**Selecting from crystals of space group I4/mmm by their c-axis Drude plasma energy**

Here we search among 10 crystals of space group I4/mmm for one with a c-axis Drude plasma energy of 3.156 eV, within 0.200 eV. Each candidate is calculated in turn with r2SCAN in VASP. For each candidate, the Fermi velocity is available from previous calculations and is listed below.

```
candidate  mean Fermi velocity (×10⁵ m/s)
CsS2                                  1.9
AlCuPd2                              10.3
ZrF2                                  2.7
Hf2Mo                                 3.6
YSi2                                  8.4
CsN2                                  3.7
TiGa2                                 4.8
Nb2Mo                                 5.4
Cu2Ir                                 4.0
YC2                                   9.7
```

Among crystals of space group I4/mmm, a higher Fermi velocity has mostly gone together with a higher c-axis Drude plasma energy in earlier results. This helps us decide which candidate to try.

We start with CsN2, which gives 4.171 eV.

Too high, so we move to a lower Fermi velocity and try CsS2 (1.9 ×10⁵ m/s). Its result is 3.281 eV.

This crystal meets the target of 3.156 eV within the tolerance, which ends the search after two runs.